## Dependence of the density of SrBiSbO6 (P312) on pressure

The aim is the pressure giving SrBiSbO6 (P312) a density of 6.61 g/cm³, within 0.06 g/cm³, found by PBE+D3 calculations in CP2K. Results are available solely for 0, 5, 10, 15 and 20 GPa.

A first calculation at 0 GPa yields 5.89 g/cm³. It is known that pressure raises the density. As the value obtained so far is too low, 10 GPa is chosen next and yields 6.60 g/cm³. This is within the tolerance of the target, and the search ends.